Which of the 14 crystals that contain mercury has a maximum zone-centre phonon frequency without LO shift of 542 cm⁻¹, to within 20 cm⁻¹? The maximum zone-centre phonon frequency without LO shift is calculated for one candidate at a time with MACE-MPA-0 in MACE.

The mean nearest-neighbour distance of each candidate is known from earlier calculations and is listed below.

```
candidate,structure,mean nearest-neighbour distance (Å)
Hg3P2,Ia-3,2.57
Cd4HgTe5,Imm2,2.88
Mn2Hg2SeS3,R3m,2.48
CdHgTeSe,R3m,2.76
Mg2HgO3,P-3m1,2.19
AlHgNO,Pmma,1.87
HgPb2Te3,Immm,3.17
NiHg,CsCl type,2.73
Y4CdAgHg2,R-3m,3.17
InHgO2,P6_3/mmc,2.25
MgHgGe2As4,I-4,2.53
Mg2HgS3,P6_3mc,2.49
Zn3CdHg2Se6,Cm,2.54
ZnHgSe2,Cm,2.55
```

Among crystals that contain mercury, a larger mean nearest-neighbour distance has mostly gone with a lower maximum zone-centre phonon frequency without LO shift in earlier results. The search uses this to decide which candidate to try.

We begin with InHgO2, which gives 476 cm⁻¹. The last result is short of the target, so the search moves to Mg2HgO3, which has a smaller mean nearest-neighbour distance (2.19 Å). It returns 512 cm⁻¹. Since the value is too low, AlHgNO is tried next because of its smaller mean nearest-neighbour distance of 1.87 Å. Its result is 876 cm⁻¹. The search ends here without a match. On the basis of the results so far and the rule guiding the search, the wanted crystal should have a mean nearest-neighbour distance between 1.87 Å and 2.19 Å, but none of the candidates not yet calculated falls in that range. The closest result was that of Mg2HgO3, at 512 cm⁻¹.